At which pressure does the lattice parameter c of Cd (hcp) come to 5.1762 Å, within 0.0060 Å? We answer this with PBEsol runs in the unnamed plane-wave code. The only settings we can calculate are 0, 1, 2, 3 and 4 GPa.

Starting point 1 GPa. Result: 5.2579 Å. We know that pressure usually shortens the lattice parameters. With the value too high, the next setting is 2 GPa, and it returns 5.2277 Å. The linear estimate from the last two runs points to 3.7 GPa. We run at 4 GPa, the closest setting we have, and get 5.1734 Å. That lies close enough to 5.1762 Å, and the search ends after three runs.